### Choosing among crystals that contain sulfur by minimum direct gap

This example searches among 13 crystals that contain sulfur. The goal is a minimum direct gap of 1.57 eV, within 0.08 eV. Each run calculates one candidate with PBEsol0 in PySCF. The atomic positions and cells had already been relaxed with PBE. Each candidate comes with a known mean atomic mass, shown in the table.

<table>
<tr><th>candidate</th><th>structure</th><th>mean atomic mass (u)</th></tr>
<tr><td>Li2CuTeS3I</td><td>Cm</td><td>53.5</td></tr>
<tr><td>CdS</td><td>wurtzite</td><td>72.2</td></tr>
<tr><td>Ge2SeS</td><td>Pmm2</td><td>64.1</td></tr>
<tr><td>Ge2Sn2Te3S</td><td>Cm</td><td>99.7</td></tr>
<tr><td>CuAg2TeS3I</td><td>Cm</td><td>78.7</td></tr>
<tr><td>AlGaCu2S4</td><td>P-3m1</td><td>44.0</td></tr>
<tr><td>Cd4SeS3</td><td>Pmm2</td><td>78.1</td></tr>
<tr><td>PbS</td><td>rock salt</td><td>119.6</td></tr>
<tr><td>SnPb3S4</td><td>P4/mmm</td><td>108.6</td></tr>
<tr><td>CuAg2TeS3Cl</td><td>Cm</td><td>67.3</td></tr>
<tr><td>Cd2HgS3</td><td>P3m1</td><td>86.9</td></tr>
<tr><td>Li3SbS4</td><td>P-43m</td><td>33.9</td></tr>
<tr><td>Pb2SeS</td><td>Pmm2</td><td>131.4</td></tr>
</table>

Among crystals that contain sulfur, a higher mean atomic mass mostly goes with a smaller minimum direct gap. This is known from earlier results, and it guides our choice.

First we calculate Ge2Sn2Te3S. This gives 1.37 eV.

Too low. We move to a lower mean atomic mass and choose Cd2HgS3 (86.9 u). This gives 1.61 eV.

This crystal meets the target of 1.57 eV. We stop after two runs.